Among 12 crystals that contain aluminium, one with a formation energy of −1.70 eV/atom is sought. The tolerance is 0.10 eV/atom. Candidates are calculated one after the other with PBE in CP2K.

Earlier calculations give the volume per atom of each candidate. The table lists them.

| candidate | volume per atom (Å³) |
|---|---|
| YSc3AlN5 (Cm) | 11.67 |
| Al3As2P (P3m1) | 22.66 |
| ZnAl (WC type) | 16.13 |
| HfAl2 (cubic Laves) | 17.29 |
| Al2Ru (CdI2 type) | 15.04 |
| LaAlO3 (R-3c) | 11.21 |
| YAl3N4 (Pm) | 12.39 |
| AlGaSbP (Pmm2) | 25.30 |
| Al9CuAgIr (P4mm) | 15.52 |
| Ta3Al5 (Pmmm) | 16.32 |
| LuScAlGaO6 (Cm) | 11.54 |
| Al4As3 (R-3m) | 19.23 |

Earlier results for crystals that contain aluminium show a trend. Those with a larger volume per atom mostly have a higher formation energy. This guides the choice. The rule applies only to crystals that contain aluminium.

The search starts with Ta3Al5. The result is −0.22 eV/atom.

That is too high. The next candidate has a smaller volume per atom. It is LaAlO3, with a volume per atom of 11.21 Å³. It gives −3.24 eV/atom.

Drawn straight through the last two results, the line meets the target near 13.82 Å³ in volume per atom. Al2Ru comes nearest of the rest, at 15.04 Å³. The value is −0.29 eV/atom.

A straight line through the last two results puts the target at a volume per atom of about 13.21 Å³. Of the remaining candidates, YAl3N4 comes nearest, at 12.39 Å³. It gives −1.32 eV/atom.

The last two results define a straight line. It reaches the target at a volume per atom of roughly 11.41 Å³. LuScAlGaO6, at 11.54 Å³, is the nearest remaining crystal. It yields −2.86 eV/atom.

A linear estimate from the last two results points to a volume per atom near 12.18 Å³. The closest candidate left is YSc3AlN5, with 11.67 Å³. Its result is −1.68 eV/atom.

It matches the target of −1.70 eV/atom. The search stops after six runs.